Finding the pressure that gives ScZnInO4 (R3m) a chosen mean nearest-neighbour distance

The target is a mean nearest-neighbour distance of 1.9803 Å for ScZnInO4 (R3m), within 0.0020 Å, and the variable to adjust is the pressure. Each run was a calculation with LDA in VASP. Only a fixed set of settings was available for the calculations, namely 0, 4, 8 and 12 GPa, so the answer has to be one of these.

The first run, at 0 GPa, gives 2.0085 Å.
It is known that pressure usually brings the atoms closer together. As the result up to this point was too high, this pointed towards 8 GPa, which gave 1.9797 Å.
The result is within the tolerance of the target, so the search finished after two runs.
If the runs are interpolated, a value of exactly 1.9803 Å would occur at roughly 7.83 GPa.